Crystals of space group Amm2 that contain silicon: search by density

The task is to find, among 11 crystals of space group Amm2 that contain silicon, one with a density within 0.20 g/cm³ of 8.71 g/cm³. Each candidate requires a separate PET-OMAD-S calculation in UPET. For every candidate the mean atomic mass is available in advance:

```
candidate,mean atomic mass (u)
Si5C3,22.06
NbWSi2Ge2,79.70
Si5Sn3,62.07
Si5Pb3,95.25
Si4GeC3,27.63
Zn3Pt3SiSn,116.02
Nb2Ru3MoSi3,74.36
Si7C,26.08
Si5Ge3,44.79
Si3Ge4Sn,61.69
Si7Sn,39.41
```

Earlier results for crystals of space group Amm2 that contain silicon show that those with a higher mean atomic mass mostly have a higher density. This guides the choice of the next candidate.

The first candidate is Si4GeC3, with a density of 3.64 g/cm³.

The result falls short of the target. The next candidate has a higher mean atomic mass: Nb2Ru3MoSi3 (74.36 u), giving 8.69 g/cm³.

With this result the crystal matches the target of 8.71 g/cm³ within the tolerance, and the search stops.